For Si (diamond), we search for the strain along [110] under uniaxial stress that gives a volume per atom of 19.92 Å³ within 0.03 Å³, calculating each setting with MS1 in VASP. Keep in mind that calculations are available only at -2.4, -1.2, 0, +1.2 and +2.4 %, so the answer has to be one of these settings.

The first run, at +2.4 %, gives 20.51 Å³. So far the result is too high. Recall that stretching a crystal usually gives it more volume. Following that, we try +1.2 % next and obtain 20.37 Å³.

From the last two runs, a linear estimate gives roughly −2.7 %. The closest available choice is −2.4 %, where we find 19.91 Å³. That is within the tolerance, which ends the search after three runs.